Finding a target band gap among crystals of space group C2/m that contain bismuth

The task is to find, among 12 crystals of space group C2/m that contain bismuth, a crystal with a band gap of 0.76 eV, give or take 0.10 eV. Calculations with PBE, carried out in VASP 6.6.1, are made for one candidate after another. Each candidate's formation energy is available from earlier calculations, and the table that follows sets these values side by side.

| candidate | formation energy (eV/atom) |
|---|---|
| Bi3Sb4I3 | -0.02 |
| Bi4PClO4 | -0.92 |
| Bi4PBrO4 | -0.89 |
| K4AgAuBi2 | -0.39 |
| FeRuBi2O6 | -0.94 |
| NaZr2BiO6 | -2.52 |
| In2Au3Bi | -0.05 |
| KZr2BiO6 | -2.54 |
| TlBiTeSe | -0.37 |
| Tl2BiSbTe4 | -0.27 |
| NiBi2 | -0.05 |
| Cs4LiAgBi2 | -0.39 |

Among crystals of space group C2/m that contain bismuth, a higher formation energy has mostly gone together with a smaller band gap in earlier results, and the search uses this to decide which candidate to try.

Taking Tl2BiSbTe4 first, we obtain 0.28 eV.

Because the last value is too low, the next candidate should have a lower formation energy. K4AgAuBi2, at -0.39 eV/atom, is chosen and yields 0.80 eV.

This crystal is therefore the one the search was looking for.